# Locating the pressure at which BiSbTe2O2 (Cmmm) attains a target mean nearest-neighbour distance

The question addressed is which pressure brings the mean nearest-neighbour distance of BiSbTe2O2 (Cmmm) to 2.4426 Å, within 0.0030 Å. Answers are obtained from optB88-vdW calculations carried out in CP2K. Within this study, a crystal can be evaluated at 0, 1.5, 3, 4.5 and 6 GPa only.

The first run, at 4.5 GPa, gives 2.4559 Å. The result up to this point is too high. Given that pressure usually brings the atoms closer together, the setting 6 GPa is examined next. It gives 2.4417 Å. This value satisfies the tolerance, and the search therefore ends. Interpolating between the calculated points, the setting for exactly 2.4426 Å is estimated at about 5.90 GPa.